At which biaxial strain in the (0001) plane does the in-plane stress of ZrTe2 (CdI2 type) come to -0.90 GPa, within a tolerance of 0.20 GPa? Calculations with PBE+D3(BJ), carried out in GPAW 26.7.0, are used to answer this. Runs were possible at -2, -1, +1 and +2 % only, and the discussion below is confined to these settings.

The search begins at +2 %, where the result is 1.57 GPa.

At -1 %, the calculation gives -0.90 GPa. This setting was selected because the preceding value was too high and because more stretching needs more tensile stress. As this value is within the tolerance of the target, the search is concluded, having required two runs in total.